Goal: find the biaxial strain in the (001) plane at which the mean nearest-neighbour distance of In2CdSe4 (P-42m) is 2.6619 Å, give or take 0.0004 Å. The calculations are done with MACE-MPA-0 in MACE 0.3.16. The available settings are -0.5, 0, +0.5 and +1 %, and no others can be run.

Our first run is at +0.5 %, with a result of 2.6589 Å. The value so far is too low. Since stretching a crystal usually moves its atoms apart, the next setting to try is +1 %, and it gives 2.6617 Å. This is close enough to the target of 2.6619 Å, which ends the search after two runs.